## A beginner's guide to choosing among crystals that contain tellurium by mean nearest-neighbour distance

Our question: among 9 crystals that contain tellurium, which one has a mean nearest-neighbour distance of 2.6668 Å, to within 0.0050 Å? Each candidate is calculated separately with Stillinger-Weber in LAMMPS. For every candidate, the mean atomic mass is already known. The table lists it.

| candidate | mean atomic mass (u) |
|---|---|
| Zn4Te3S (Pmm2) | 84.5 |
| Zn2CdHgTe4 (Cm) | 119.3 |
| Zn2CdTe3 (Cm) | 104.3 |
| Hg5Te2S3 (R3m) | 135.4 |
| Zn4Te3Se (Amm2) | 90.4 |
| ZnCdTe2 (P3m1) | 108.2 |
| Zn3CdTe4 (P3m1) | 102.4 |
| Hg4Te3Se (Cm) | 158.0 |
| Cd3HgTe3S (Cm) | 119.1 |

A useful pattern from earlier results: among crystals that contain tellurium, a higher mean atomic mass mostly comes with a larger mean nearest-neighbour distance. We will use this as a guide.

First up is Zn3CdTe4, for which we obtain 2.6556 Å. The result is below the target. Following the rule of thumb, we move to a higher mean atomic mass and choose Zn2CdTe3 (104.3 u), which gives 2.6636 Å. We are now close enough to the target of 2.6668 Å, and this crystal is the one we wanted.